**Sn4SeS7 (R3m): solving for the biaxial strain in the (0001) plane at a wanted minimum direct gap**

The aim is the biaxial strain in the (0001) plane at which Sn4SeS7 (R3m) has a minimum direct gap of 0.74 eV (tolerance 0.02 eV). Runs were done with PBEsol in VASP 6.6.1. Only 0, +1.2, +2.4 and +3.6 % can be run, and nothing in between.

First run, at 0 %: 0.85 eV. Result of the first run is too high, and it was taken at the outermost setting. The search therefore continues on the only side left, with +1.2 %, giving 0.82 eV. A straight line through the last two runs hits the target at about +4.4 %. The nearest available setting is +3.6 %, which gives 0.69 eV. Fitting a line through the last two results puts the target near +2.7 %. I ran the nearest setting, +2.4 %: 0.80 eV. Result: no match. The neighbouring settings +2.4 % and +3.6 % straddle 0.74 eV, and neither is within the tolerance. +3.6 % is nearest, at 0.69 eV, and a linear estimate between them places the target at about +3.1 %.